### Which of the crystals that contain iodine meets a target density of states near the Fermi level

Calculations with r2SCAN in the unnamed code search 12 crystals that contain iodine for a density of states near the Fermi level of 0.8 states/eV per atom, within 0.1 states/eV per atom, one candidate at a time.

Earlier calculations give the mean nearest-neighbour distance of each candidate, as the table below lists.

| candidate | mean nearest-neighbour distance (Å) |
|---|---|
| In4PIO4 (C2/m) | 2.26 |
| Ag2I3 (R-3c) | 2.97 |
| AgHgI2 (P3m1) | 2.90 |
| Bi4SbIO4 (C2/m) | 2.47 |
| LaI2 (fluorite) | 3.40 |
| NiI (rock salt) | 2.72 |
| CaHgI3 (R3c) | 3.18 |
| Cs2AuAsI6 (P4/mmm) | 3.11 |
| Ta2I (C2/m) | 2.73 |
| Ag5I2N (R-3m) | 2.60 |
| MgZr2IN3 (P4/mmm) | 2.30 |
| Sr2CuI2Cl4 (I4/mmm) | 2.59 |

For crystals that contain iodine, earlier results link a larger mean nearest-neighbour distance to a higher density of states near the Fermi level in most cases, and the search relies on this link. The first candidate is MgZr2IN3, and its density of states near the Fermi level is 0.2 states/eV per atom. That is too low, so the next candidate has a larger mean nearest-neighbour distance: NiI, at 2.72 Å. It gives 0.8 states/eV per atom. The search therefore ends with this crystal, after two runs.